Identifying crystals that contain beryllium with a target density

Among 12 crystals that contain beryllium, we seek one with a density of 4.764 g/cm³ to within 0.100 g/cm³, calculating the density with PBE in the unnamed plane-wave code for one candidate at a time.

The table below lists the previously known mean atomic mass of each candidate.

| candidate | mean atomic mass (u) |
|---|---|
| MgBe2Te3 (Cm) | 70.85 |
| Be2Tl (P4_2/mnm) | 74.13 |
| Be7S (Cmmm) | 11.89 |
| Be2CdO3 (P-3m1) | 29.74 |
| La2BeSe4 (R3m) | 86.10 |
| Be3CdSe4 (P-4m2) | 56.92 |
| BeCd2S3 (Cmc2_1) | 55.00 |
| MgBeS3 (Cmcm) | 25.90 |
| Be2H3 (P-3m1) | 4.21 |
| Be3Br (Cm) | 26.74 |
| BeTe3 (C2) | 97.95 |
| BeBCl2 (P-3m1) | 22.68 |

Previous results for crystals that contain beryllium reveal a positive correlation: those with a higher mean atomic mass mostly exhibit a higher density. This informs the order of evaluation.

The search starts with BeCd2S3, yielding 4.270 g/cm³. Since the result lies below the target, the next candidate should have a higher mean atomic mass. The choice is Be3CdSe4 (56.92 u), giving 4.726 g/cm³. The result agrees with 4.764 g/cm³ within the tolerance, so this crystal is the one sought.